**Searching crystals that contain antimony for a target minimum direct gap**

Among 11 crystals that contain antimony, one is sought whose minimum direct gap is 1.369 eV within 0.090 eV. Calculations with PBE in Quantum ESPRESSO 7.5 are run on one candidate after another.

From earlier calculations, we already know the volume per atom of every candidate. The table lists them.

| candidate | structure | volume per atom (Å³) |
|---|---|---|
| Al2Ga4Sb3P3 | Pmm2 | 25.1 |
| Li2TaSbO6 | P4/m | 11.6 |
| NbRuSb | half-Heusler | 19.8 |
| Ba4NaSb3O | I4/mcm | 35.6 |
| Al3Ga2Sb5 | I-4m2 | 30.1 |
| SrSb2O6 | P-31m | 15.1 |
| ScSbO4 | Cmmm | 12.3 |
| Zr2Co2SbP | R3m | 17.2 |
| CoSb3 | Im-3 | 23.6 |
| BSb | zinc blende | 18.3 |
| B3BiSbAs | P3m1 | 17.7 |

Earlier results for crystals that contain antimony show that those with a larger volume per atom mostly have a smaller minimum direct gap. We use this to choose the next candidate.

1. The first candidate is Al3Ga2Sb5. Its minimum direct gap comes out at 0.495 eV.
2. The result is too low. We move to CoSb3, whose volume per atom is smaller at 23.6 Å³, and get 0.164 eV.
3. The result for CoSb3 moved away from the target, against the rule of thumb. So the volume per atom is not all that counts. Since the result is too low, we turn to SrSb2O6, which has a smaller volume per atom (15.1 Å³). It gives 3.057 eV.
4. The linear estimate is a volume per atom of about 20.1 Å³. NbRuSb, whose volume per atom is 19.8 Å³, comes nearest and gives 1.426 eV.

This is the one. No further candidates are needed.